We want to find the strain along [100] under uniaxial stress at which Al2Ga2AsP3 (Pm) has a uniaxial stress of 1.3 GPa, to within 0.2 GPa. The calculations use PBE in SIESTA 5.4.2. Calculations can be done at -1.6, -0.8, +0.8 and +1.6 % and at no other settings.

A first run at -1.6 % comes out at -2.5 GPa. So far the result is too low. We know that more stretching needs more tensile stress. That points us to -0.8 %, and this run gives -1.2 GPa. From a linear estimate, the target should lie near +0.74 %. The closest setting available is +0.8 %, giving 1.2 GPa. That is within the tolerance, so the search ends here after three runs.

Putting it all together, the runs appear below in the sequence they were carried out.

| strain (%) | uniaxial stress (GPa) |
|---|---|
| -1.6 | -2.5 |
| -0.8 | -1.2 |
| 0.8 | 1.2 |